Adjusting pressure to reach a target lattice parameter c in BaMgBiCl (P4/nmm)

Using PBEsol in VASP 6.6.1, runs on BaMgBiCl (P4/nmm) are made at several values of pressure until the lattice parameter c comes to 8.865 Å, within 0.004 Å. It should be recorded that runs were possible at 0, 0.5, 1 and 1.5 GPa and at no other settings.

The series began at 0.5 GPa, with a result of 8.833 Å. The present result is too low, and because pressure usually shortens the lattice parameters, the appropriate side of the range is clear. The next run, at 0 GPa, returned 8.862 Å. The target is thus met within the tolerance, and the search concludes.